We look for the strain along [0001] under uniaxial stress at which GaAlN2 (P3m1) has a volume per atom of 10.85 Å³, within 0.01 Å³, using PBEsol calculations in VASP. Calculations are available only at the following settings: -1, 0, +1 and +2 %.

At 0 %, the result is 10.92 Å³. So far the result is too high. It is known that stretching a crystal usually gives it more volume. The search therefore continues with -1 % and obtains 10.85 Å³. The search is complete, since the result now meets the target of 10.85 Å³ within the tolerance. It used two runs.